Solution sheet: strain along [111] under uniaxial stress and the transverse strain of MnAl (CsCl type)

Task: find the strain along [111] under uniaxial stress at which MnAl (CsCl type) has a transverse strain of 0.326 %, within 0.030 %. The runs use PBEsol in Quantum ESPRESSO. We can run the calculation at -1.5, -0.75, +0.75 and +1.5 % only.

First run: -0.75 %. Result: 0.171 %. The value so far is too low. We know that a crystal that is stretched in one direction usually shrinks across it. So the next setting is -1.5 %. It gives 0.346 %. This meets the target. At -1.5 % the value is 0.346 %. Interpolation between the runs puts exactly 0.326 % at about -1.414 %.